To locate the share of Pt replaced by Ag that brings the lattice parameter a of Pt (fcc) to 4.01 Å (tolerance 0.01 Å), we carried out a series of PET-OMAD-S calculations with UPET. Calculations are available only at the following settings: 0, 25, 75 and 100 %.

The first run, at 100 %, gives 4.05 Å.

Since the initial calculation was performed at the extreme setting and already exceeded the target, the search could continue in one direction only. The setting 75 % was examined next and yielded 4.01 Å. With the target of 4.01 Å reproduced within the tolerance, the search is complete.